# Finding the strain along [0001] under uniaxial stress at which SiC (P3m1) reaches a target density

We sought the strain along [0001] under uniaxial stress at which the density of SiC (P3m1) reaches 3.197 g/cm³, within 0.005 g/cm³, using PBEsol calculations in Quantum ESPRESSO. Within this study, runs can be made at -2, -1, 0, +1 and +2 % and at no other setting.

Starting from 0 %, we obtain 3.223 g/cm³. At this stage the result was too high. It is known that stretching a crystal usually lowers its density, so +2 % was chosen next, giving 3.171 g/cm³. The linear estimate from the last two runs is about +1.0 %. Choosing the nearest setting, +1 %, gives 3.197 g/cm³. After three runs, the setting +1 % gives 3.197 g/cm³, which meets the target of 3.197 g/cm³.